Using PBEsol in FLEUR, we calculate the minimum direct gap of 12 crystals that contain zinc one by one until we find a minimum direct gap of 2.83 eV within 0.10 eV. Each crystal structure was first relaxed with PBE, and the calculations started from these geometries.

The mean atomic mass is already known for every candidate and is listed below.

\begin{tabular}{lrr}
\hline
candidate & structure & mean atomic mass (u) \\
\hline
Zn2TeS & R3m & 72.60 \\
Mg3ZnO4 & Pm-3m & 25.29 \\
Mg2ZnN2 & P-3m1 & 28.40 \\
SrMgZnN2 & P2/c & 41.06 \\
ZnPbTe2 & P3m1 & 131.94 \\
Ca2ZnN2 & I4/mmm & 34.71 \\
ZnBeO2 & P3m1 & 26.60 \\
MgZnO2 & I4\_1/amd & 30.42 \\
MgZnO2 & R-3m & 30.42 \\
ZnCdTeSe & Pmm2 & 96.09 \\
ZnIn2O4 & spinel & 51.29 \\
Mg2ZnO3 & Immm & 27.00 \\
\hline
\end{tabular}

What we know from crystals that contain zinc is that a higher mean atomic mass tends to come with a smaller minimum direct gap. The choice of candidates follows from this. Starting with Mg3ZnO4, we find a minimum direct gap of 3.11 eV. That is too high, so the next candidate has a higher mean atomic mass: MgZnO2 (I4_1/amd), with 30.42 u. It gives 2.77 eV. So this is the crystal we were looking for.